### Finding the pressure that gives GaGeBiSe4 (I-4m2) its target lattice parameter c

At which pressure does the lattice parameter c of GaGeBiSe4 (I-4m2) hit 10.722 Å, within 0.010 Å? We find out by running SevenNet-l3i5 calculations in SevenNet. The choice is restricted to the settings we can actually run, which are 0, 1, 2, 3 and 4 GPa.

The first run, at 0 GPa, gives 10.917 Å. So far the result is too high. We know that pressure usually shortens the lattice parameters, so that points to 2 GPa as the next setting. It gives 10.786 Å.

From the last two runs, a linear estimate lands at about 3.0 GPa. The closest setting we can use is 3 GPa. Result: 10.725 Å. This one is within tolerance. 3 GPa gives 10.725 Å against a target of 10.722 Å, found in three runs.

Here is the full list of runs described above, in order:

```
pressure (GPa),c (Å)
0,10.917
2,10.786
3,10.725
```